The question is which of 8 crystals that contain hydrogen has an effective hole mass of 2.49 mₑ, within 0.06 mₑ. The effective hole mass is calculated one candidate at a time with PBEsol+D3(BJ) in GPAW. Structural relaxation was done separately, using PBEsol. Earlier calculations give the minimum direct gap for every candidate. The following table lists them.

| candidate | minimum direct gap (eV) |
|---|---|
| SrCaH4 (Pmn2_1) | 3.548 |
| NaLiH4N2 (Fdd2) | 2.194 |
| SrH2 (Pnma) | 3.680 |
| BaCaH4 (Pmn2_1) | 2.883 |
| LiHS (Pmc2_1) | 3.272 |
| BaH2 (Pnma) | 3.140 |
| AgHS (Pmc2_1) | 1.188 |
| CaH2 (Pnma) | 3.552 |

Among crystals that contain hydrogen, a larger minimum direct gap mostly goes with a larger effective hole mass. The search uses this rule to choose the next candidate. We start with BaCaH4. The calculation gives 1.07 mₑ. The result falls short of the target. So we choose CaH2, whose minimum direct gap is larger at 3.552 eV. Its result is 1.64 mₑ. Too low, so we move to a larger minimum direct gap. The candidate is SrH2, at 3.680 eV. The calculation yields 2.49 mₑ. This crystal fulfils the target of 2.49 mₑ. The search is complete.